## Search among crystals of space group P-3m1 for a target maximum zone-centre phonon frequency without LO shift

Which of 12 crystals of space group P-3m1 has a maximum zone-centre phonon frequency without LO shift of 611.05 cm⁻¹, within 20.00 cm⁻¹? The search answers this by calculating one candidate at a time with MACE-MPA-0 in MACE.

The bulk modulus of each candidate is known from earlier calculations. The table lists these values.

```
candidate  bulk modulus (GPa)
LaYSc2O6                  142
Au3PdSn4                   78
Ni2RuSi6                  156
TiTaC                     192
HgPt2Te3                   51
In2AgAu2                   64
LuGa2InO6                 167
Hf2NbO6                   272
Al2GaInS6                  87
Fe3Co2Pd                  190
CrMoC2                    401
ZrHf5C2N4                 273
```

Within crystals of space group P-3m1, the maximum zone-centre phonon frequency without LO shift is mostly higher where the bulk modulus is higher. This rule from earlier results directs the search.

Candidate 1 is HgPt2Te3, with a maximum zone-centre phonon frequency without LO shift of 179.03 cm⁻¹. The target is higher than this. A higher bulk modulus is needed. Hf2NbO6, with 272 GPa, yields 594.96 cm⁻¹. The result matches the target of 611.05 cm⁻¹ within the tolerance. The search ends with this crystal.